**Tuning the volume per atom of MgZnO2 (C2/m) by strain along [001] under uniaxial stress**

Goal: a volume per atom of 9.63 Å³ (within 0.01 Å³) for MgZnO2 (C2/m), reached by changing the strain along [001] under uniaxial stress. Calculations were done with PBEsol in VASP. Runs were only possible at -1, 0, +1 and +2 %.

The search began at 0 %. The result was 9.55 Å³. Because stretching a crystal usually gives it more volume and the last result was too low, the next setting followed directly: +2 %. Its run gave 9.64 Å³.

This was close enough to 9.63 Å³, which ended the search after two runs. Between the runs, interpolation placed exactly 9.63 Å³ at about +1.78 %.